Among 12 crystals that contain tin, we search for one with a formation energy of −0.260 eV/atom, within 0.040 eV/atom, calculating each candidate in turn with rVV10 in the unnamed plane-wave code.

The following table collects the mean nearest-neighbour distance of each candidate, as known from earlier calculations.

<table>
<tr><th>candidate</th><th>mean nearest-neighbour distance (Å)</th></tr>
<tr><td>Sn3Pb3Te3SeS2 (Cm)</td><td>3.007</td></tr>
<tr><td>NbSnTeSe3 (P3m1)</td><td>2.765</td></tr>
<tr><td>GeSnBi4Te8 (P-1)</td><td>3.109</td></tr>
<tr><td>ZnGe2SnO5 (P3m1)</td><td>2.053</td></tr>
<tr><td>SnBiSbSe4 (R3m)</td><td>2.946</td></tr>
<tr><td>ZnHgSn2S4 (P4/nmm)</td><td>2.605</td></tr>
<tr><td>TaSn2BiO6 (Pmm2)</td><td>2.081</td></tr>
<tr><td>SnS2 (CdI2 type)</td><td>2.624</td></tr>
<tr><td>Cd3Sn3Te3SeS2 (Cm)</td><td>2.921</td></tr>
<tr><td>Sn3SeS5 (R3)</td><td>2.637</td></tr>
<tr><td>HgSnSe2 (P-6m2)</td><td>2.730</td></tr>
<tr><td>NbSnSeS3 (Cm)</td><td>2.506</td></tr>
</table>

In earlier results for crystals that contain tin, candidates whose mean nearest-neighbour distance is larger mostly have a formation energy that is higher. This guides which one the search tries.

We begin with HgSnSe2, which gives −0.080 eV/atom.

Since the value lies above the target, we choose ZnHgSn2S4 for its smaller mean nearest-neighbour distance, 2.605 Å. Its result is −0.265 eV/atom.

The result meets the target of −0.260 eV/atom, so this crystal is the answer.